Sequential G0W0@PBE calculations in VASP 6.6.1 are used to identify, among 14 crystals that contain chlorine, a crystal with a band gap of 6.37 eV within 0.30 eV. Input structures were relaxed with r2SCAN+D3(BJ) in a separate step.

Known values of mean atomic mass for all candidates are as follows.

| candidate | structure | mean atomic mass (u) |
|---|---|---|
| Hg2ICl | I4mm | 140.9 |
| ZrCl4 | P2/c | 46.6 |
| CuBiSCl2 | Cmcm | 75.1 |
| TiCl4 | P2/c | 37.9 |
| HfCl4 | P2/c | 64.1 |
| BiSeCl | Pnma | 107.8 |
| BeCl2 | Ibam | 26.6 |
| SnCl4 | P2/c | 52.1 |
| HCl | Cmc2_1 | 18.2 |
| TiCl4 | C2/c | 37.9 |
| LiCl | CsCl type | 21.2 |
| ScCl3 | R-3 | 37.8 |
| CdCl2 | R-3m | 61.1 |
| MgCl2 | CdI2 type | 31.7 |

For crystals that contain chlorine, a smaller band gap is mostly found together with a higher mean atomic mass, according to earlier results. Candidates are chosen accordingly. Initial candidate: Hg2ICl, with 2.82 eV. The result is too low. Next is a crystal with a lower mean atomic mass: CuBiSCl2, with 75.1 u. It gives 1.21 eV. The rule of thumb fails for CuBiSCl2, showing that mean atomic mass is an incomplete guide. Further candidates are evaluated. With the value too low, HCl follows, having a lower mean atomic mass of 18.2 u. It gives 8.98 eV. Linear estimate: mean atomic mass of about 37.3 u. Among the remaining candidates, ScCl3 (37.8 u) is nearest and yields 6.42 eV. With this result, the crystal matching the target of 6.37 eV is found.